### Setting the minimum direct gap of Cd4SiGeO8 (P2/m) by adjusting the biaxial strain in the (010) plane

We want the biaxial strain in the (010) plane at which Cd4SiGeO8 (P2/m) has a minimum direct gap of 2.11 eV, give or take 0.03 eV, and find it with HSE06 in VASP. Any answer must be taken from the settings that can actually be run, which are 0, +0.8, +1.6 and +2.4 %.

The first run, at 0 %, gives 2.43 eV. With the first run at the end of the available range and its result too high, the search can only move one way. Next is +0.8 %, which gives 2.31 eV. The linear estimate based on the last two results is about +2.13 %, so the next run is at +2.4 %, the nearest available setting. It gives 2.05 eV. Since the results at +0.8 % and +2.4 % bracket the target, we try +1.6 %, which lies between them, and get 2.18 eV. The search ends without a match. +1.6 % and +2.4 % are adjacent settings whose results bracket 2.11 eV, yet both fall outside the tolerance. +2.4 % comes closest, giving 2.05 eV. Interpolating linearly between them puts the target at roughly +2.03 %.